The question: at which strain along [100] under uniaxial stress does the uniaxial stress of TaNbBi2O8 (Pm) reach -1.107 GPa, within 0.200 GPa? We answer it with PBEsol calculations in VASP. Runs are possible only at -3, -1.5, +1.5 and +3 %.

The first run is at +3 %. It gives 1.501 GPa.

The value so far is too high. Since more stretching needs more tensile stress, the next setting is -1.5 %. It gives -1.037 GPa. This is within the tolerance. The search ends after two runs.